The question here is which of the 13 films that contain oxygen comes to a work function of 7.377 eV, to within 0.200 eV. Calculations are done one candidate at a time, with PBEsol in Quantum ESPRESSO 7.5.

The table below lists the mean nearest-neighbour distance of each candidate, taken from earlier calculations.

| candidate | crystal structure | film | mean nearest-neighbour distance (Å) |
|---|---|---|---|
| Ti2SO(010) | Imm2 | 6.1 Å | 2.0781 |
| NbRuO4(100) | Cmmm | 9.7 Å | 1.9435 |
| Ti2O(10-10) | CdI2 type | 7.7 Å | 2.0364 |
| ZrHfO4(100) | Cmmm | 3.4 Å | 2.0444 |
| TiIrO4(010) | P2_1/c | 9.7 Å | 1.8993 |
| IrO2(100) | rutile | 6.7 Å | 1.9471 |
| ZnCoSO(11-20) | P3m1 | 5.2 Å | 1.9730 |
| TaVO4(100) | Cmmm | 6.6 Å | 1.8772 |
| NiO2(110) | I4/m | 13.3 Å | 1.8445 |
| TiO(100) | C2/m | 7.9 Å | 2.0337 |
| Ba2PdO3(001) | Immm | 19.8 Å | 2.2448 |
| Mg5Mn2Zn3O10(001) | – | 11 Å, Mn at the surface | 2.1041 |
| MnCo2O3(001) | – | 12 Å, Mn at the surface | 2.0823 |

Among films that contain oxygen, a larger mean nearest-neighbour distance has mostly gone with a smaller work function in earlier results. The search used this as a guide.

The search begins with IrO2(100), whose work function comes out at 6.258 eV. Too low. Moving to a smaller mean nearest-neighbour distance, the search takes NiO2(110), at 1.8445 Å, which returns 7.457 eV. That matches 7.377 eV closely enough, so the search stops after two runs.